Screening crystals that contain cadmium for a given band gap

The aim is to find, among 11 crystals that contain cadmium, a crystal whose band gap is 0.90 eV to within 0.08 eV. The band gap was computed with PBEsol in GPAW, one candidate at a time. All structures were taken from an earlier relaxation with r2SCAN. We list below the mean atomic mass of all candidates, which is known beforehand.

| candidate | structure | mean atomic mass (u) |
|---|---|---|
| Cd6Sb3As | R-3m | 111.47 |
| BeCd2Se3 | P3m1 | 78.46 |
| Cd4SeS3 | P-43m | 78.10 |
| ZnBeCdSe3 | P3m1 | 70.62 |
| CaMg2CdS4 | Cm | 41.17 |
| ZnCd3Se4 | Pm | 89.81 |
| ZnCd3Te2Se2 | Cm | 101.97 |
| CdSe | rock salt | 95.69 |
| Cd3Te2Se | C222 | 111.90 |
| ZnCdSeS | Pmm2 | 72.21 |
| Mg3Zn3Cd2S8 | Cmm2 | 46.90 |

For crystals that contain cadmium, earlier results indicate that the band gap is mostly smaller where the mean atomic mass is higher. The choice of candidates follows this trend.

1. For the first candidate, Mg3Zn3Cd2S8, the calculation yields a band gap of 2.04 eV.
2. This is too high, so the next candidate should have a higher mean atomic mass. We chose Cd4SeS3, with a mean atomic mass of 78.10 u, which gives 0.81 eV.
3. This is too low, so the next candidate should have a lower mean atomic mass. We chose ZnCdSeS, with a mean atomic mass of 72.21 u, which gives 0.86 eV.

This crystal satisfies the target of 0.90 eV, which ends the search.